CsAuO (I4/mmm): setting the Debye temperature by way of the share of Au replaced by Ag

The question here is at which share of Au replaced by Ag the Debye temperature of CsAuO (I4/mmm) reaches 144.18 K, within 0.60 K, and we answer it with r2SCAN+rVV10 calculations in the unnamed plane-wave code. Keep in mind, though, that runs are possible at 0, 25, 50, 75 and 100 % and nowhere in between.

We start at 75 %, which gives 147.40 K. Too high, but one run alone doesn't show the direction, so we try 100 % next and get 150.96 K. Following a straight line through the last two results lands us near 52 %. Running at the closest setting, 50 %, we get 143.80 K. So we have hit the target of 144.18 K within the tolerance, and it took three runs in total.